## Finding the crystal among crystals that contain cobalt with the wanted band gap on the k-point mesh

We have 13 crystals that contain cobalt and want one whose band gap on the k-point mesh is 1.22 eV, give or take 0.10 eV. The band gap on the k-point mesh is calculated with PBE+U in VASP, one candidate at a time. A gap below 0.1 eV counts as zero. Below is the mean atomic mass for every candidate, known before the search starts.

| candidate | structure | mean atomic mass (u) |
|---|---|---|
| Sr2LiCo3O6 | Fmmm | 37.9 |
| KAlCoF6 | Imma | 26.6 |
| Co2Bi3O7 | Cmc2_1 | 71.4 |
| Zn4CoO5 | P3m1 | 40.0 |
| BaCrCoF7 | C2/c | 38.1 |
| Fe2CoO4 | spinel | 33.5 |
| EuCo5As3 | Cmcm | 74.6 |
| SrMn4Co3O12 | Im-3 | 33.8 |
| KZnCoF6 | C2/m | 30.8 |
| Gd3Ga2Co6 | Im-3m | 87.7 |
| CaNdCoO4 | Cmcm | 43.9 |
| MnCoAgF6 | P321 | 37.3 |
| EuCd3Co2 | Cmcm | 101.2 |

We lean on earlier results for crystals that contain cobalt, in which a higher mean atomic mass mostly goes together with a smaller band gap on the k-point mesh.

First up is SrMn4Co3O12, with a band gap on the k-point mesh of 0.00 eV. Since we fell short, the next candidate is KAlCoF6, whose mean atomic mass is lower at 26.6 u. It comes out at 3.42 eV. A straight line through the last two results puts the target at a mean atomic mass of about 31.2 u. Of the candidates left, KZnCoF6 comes closest, with 30.8 u, and it gives 1.40 eV. To bring the value down to the target, we chose a crystal with a higher mean atomic mass, namely Fe2CoO4 at 33.5 u. The result is 1.15 eV. So this is the crystal we were looking for, and the search ends after four runs.